### Finding a suitable mean nearest-neighbour distance among crystals that contain lead

We ask which of 11 crystals that contain lead has a mean nearest-neighbour distance of 2.102 Å, within 0.030 Å. The mean nearest-neighbour distance is calculated with MACE-MPA-0 in MACE 0.3.16, one candidate at a time.

For every candidate, the mean atomic mass is known in advance and is given in the following table.

```
candidate             structure  mean atomic mass (u)
CdPbTeS                     R3m                 119.8
SrTiSnPbO6               P4/nmm                  55.7
ZrHfPb2O6                  Pmm2                  78.0
NiAuPb4                    I422                 180.7
HfPbO3         cubic perovskite                  86.7
Pb8Sb4H2O                I4/mmm                 144.2
CaLi4Ta4PbO14              Cmmm                  51.0
SrZrHfPbO6                  R3m                  66.1
BaZr3Pb2O9                 Amm2                  64.6
BaAl2PbO6                P4/mmm                  49.4
ZnPb2Se2S                    Cm                 111.6
```

Within crystals that contain lead, earlier results link a higher mean atomic mass to a larger mean nearest-neighbour distance in most cases, which offers a guide for the search. The search starts with BaZr3Pb2O9, whose mean nearest-neighbour distance is found to be 2.168 Å. This is too high, so a crystal with a lower mean atomic mass is chosen next: SrTiSnPbO6, with a mean atomic mass of 55.7 u. It gives 2.148 Å. Since the value is too high, we move to a crystal with a lower mean atomic mass, namely BaAl2PbO6 at 49.4 u. Its result is 2.086 Å. This crystal is therefore the one being looked for, and the search stops.